## Search of films that contain antimony by electron affinity

Task: among 12 films that contain antimony, find one with an electron affinity of 3.591 eV, within 0.060 eV. Each candidate is calculated in turn with r2SCAN in VASP. The crystal structures were relaxed beforehand with a different method, PBEsol. Earlier calculations give the band gap of each candidate. The table lists them.

| candidate | crystal structure | film | band gap (eV) |
|---|---|---|---|
| AlGaInSb3(010) | Cm | 19.9 Å | 0.83 |
| Al3GaSb3P(010) | Cm | 10.6 Å | 0.75 |
| GaIn4Sb3As2(11-20) | R3m | 4.4 Å | 1.45 |
| CaPb2Sb2(0001) | – | 8 Å, Pb at the surface | 0.16 |
| Rh4SbAs3Te4(001) | – | 12 Å, Sb at the surface | 0.31 |
| IrSbTe(100) | Pca2_1 | 9.6 Å | 0.22 |
| KSbF6(001) | Fm-3m | 4.5 Å | 6.34 |
| HgGeSb2(11-20) | R3m | 4.5 Å | 0.56 |
| Ga2SbAs(11-20) | R3m | 6.3 Å | 0.16 |
| AlGaSbAs(11-20) | P3m1 | 4.2 Å | 1.85 |
| SrCd2Sb2(11-20) | – | 9 Å, Sb at the surface | 0.99 |
| AlIn2Sb2As(010) | Imm2 | 13.3 Å | 0.88 |

We choose by band gap. For films that contain antimony, a larger band gap has mostly gone with a smaller electron affinity.

The calculation for Ga2SbAs(11-20) comes first. It gives an electron affinity of 4.768 eV. The result is above the target. We pick a crystal with a larger band gap. This is AlGaSbAs(11-20), at 1.85 eV. It gives 3.783 eV. Above the target. The next candidate, KSbF6(001), has a larger band gap of 6.34 eV. It gives 3.567 eV. The result meets 3.591 eV. This is the crystal we sought, found after three runs.